Our question concerns Au5Sn (R32): for which biaxial strain in the (0001) plane is its in-plane stress equal to 0.55 GPa, within a tolerance of 0.10 GPa? We answer it by calculation, using UPET with PET-OMat-S. In the present case, a calculation can be run at -1.5, -0.75, +0.75 and +1.5 % only.

We begin at −1.5 % and obtain −1.46 GPa. Our result is too low, and we use what is known to decide the next step. As more stretching needs more tensile stress, the appropriate setting is +0.75 %. With it we obtain 0.58 GPa. The result meets the target of 0.55 GPa within the tolerance, and no further runs are needed.